## Locating a crystal with a given density of states near the Fermi level among crystals of space group P-3m1

Which of 14 crystals of space group P-3m1 has a density of states near the Fermi level of 0.56 states/eV per atom, to within 0.05 states/eV per atom? We calculate the density of states near the Fermi level with rVV10 in the unnamed plane-wave code, one candidate at a time.

As a guide, the following table lists the mean atomic mass of each candidate, which is known beforehand.

| candidate | mean atomic mass (u) |
|---|---|
| YCl | 62 |
| YI | 108 |
| Ga2Ge2Te5 | 103 |
| V2Ge2Te5 | 98 |
| B2SbN | 39 |
| TaSnSe2S2 | 87 |
| Ga2Fe2Te5 | 99 |
| TiSe2 | 69 |
| In2Ge2S5 | 59 |
| SnTeSe | 108 |
| Al2Ge2S5 | 40 |
| ReSnSe2S2 | 88 |
| Ga2Fe2Se5 | 72 |
| Ga2Ge2S5 | 49 |

Earlier results for crystals of space group P-3m1 show that those with a higher mean atomic mass mostly have a higher density of states near the Fermi level. This guides the choice of the next candidate.

For the first candidate, Al2Ge2S5, the calculation gives 0.02 states/eV per atom. Too low. The next candidate, TiSe2, has a higher mean atomic mass (69 u) and gives 0.30 states/eV per atom. The linear estimate from the last two results places the target near a mean atomic mass of 96 u. The closest remaining candidate is V2Ge2Te5, at 98 u, which yields 0.83 states/eV per atom. A straight line through the last two results puts the target at a mean atomic mass of about 83 u. Of the candidates left, TaSnSe2S2 comes nearest (87 u), and it gives 0.41 states/eV per atom. A linear estimate based on the last two results suggests a mean atomic mass of about 91 u. We therefore calculate ReSnSe2S2, whose mean atomic mass of 88 u is the nearest remaining, and find 0.55 states/eV per atom. This result is within the tolerance of the target value, so the search stops, having needed five runs.